Here the question is at which share of Ti replaced by Hf the formation energy of Y2Ti2O7 (Fd-3m) comes to -3.546 eV/atom (within 0.010 eV/atom). Calculations with PBEsol in VASP provide the answer. Runs are available at 0, 25, 50, 75 and 100 % and at no other settings.

A first run at 50 % returns -3.573 eV/atom.

The value lies below the target. With only one point we cannot tell the direction, so we tried 25 % next and obtained -3.520 eV/atom. Between 25 % and 50 %, two neighbouring settings, the result passes through -3.546 eV/atom, yet neither run is within the tolerance. We therefore report 25 % as the closest, at -3.520 eV/atom, and note that linear interpolation gives about 37 %.